# Step by step: matching a target maximum zone-centre phonon frequency without LO shift among crystals that contain bismuth

Our goal is a crystal with a maximum zone-centre phonon frequency without LO shift of 736.2 cm⁻¹, within 30.0 cm⁻¹, chosen from 17 crystals that contain bismuth. The calculations use MACE-MPA-0 in MACE, and we run them for one candidate at a time.

The following table gives one value per candidate: its volume per atom, as found in earlier calculations.

| candidate | structure | volume per atom (Å³) |
|---|---|---|
| BiPO5 | Cc | 14.59 |
| V2MnCoBi2 | R3m | 17.84 |
| TaBi2PO8 | Cm | 12.66 |
| In3BiO6 | R3 | 14.08 |
| Ba3BiN | P6_3/mmc | 35.84 |
| LaMgBiSb | P4/nmm | 29.29 |
| SrMgCuBi2 | P3m1 | 30.09 |
| Li4InAg2Bi | R3m | 19.08 |
| La2Al3BiO9 | P-3m1 | 11.10 |
| InAu2BiO4 | P-3m1 | 17.06 |
| In4BiSb3 | I4mm | 31.30 |
| LiPd4Bi2P | P4/mmm | 24.60 |
| NaTi2BiO6 | P4mm | 13.56 |
| Ba4BiPO | I4mm | 35.58 |
| KHf2BiSe6 | P4/mmm | 28.07 |
| In3BiAsP | Imm2 | 31.68 |
| AgPtRhBi | F-43m | 18.40 |

When we choose among the candidates, a pattern from earlier results helps. In crystals that contain bismuth, those with a larger volume per atom mostly have a lower maximum zone-centre phonon frequency without LO shift.

Our first choice is V2MnCoBi2, and the calculation gives 234.5 cm⁻¹. Since the value is too low, a crystal with a smaller volume per atom is chosen next. This is La2Al3BiO9, with 11.10 Å³, and it gives 736.9 cm⁻¹. La2Al3BiO9 meets the target with 736.9 cm⁻¹. The search took two runs.